Which biaxial strain in the (0001) plane brings MgZnSn2O6 (R3) to the target strain normal to the plane?

At which biaxial strain in the (0001) plane does the strain normal to the plane of MgZnSn2O6 (R3) come to 1.5 %, within 0.1 %? We answer this with rigid-ion Morse calculations in LAMMPS 22 Jul 2025. The settings we can compute are limited to -2, -1, +1 and +2 %.

At +2 %, the first run gives -1.4 %. The value so far is too low. Since a crystal that is stretched in a plane usually gets thinner across it, the next setting to try is -1 %, which gave 0.7 %.

From a straight line through the two latest points, the target should lie near -2.1 %. At -2 %, the nearest available setting, we get 1.5 %. This meets the target of 1.5 % within the tolerance, so no further runs are needed.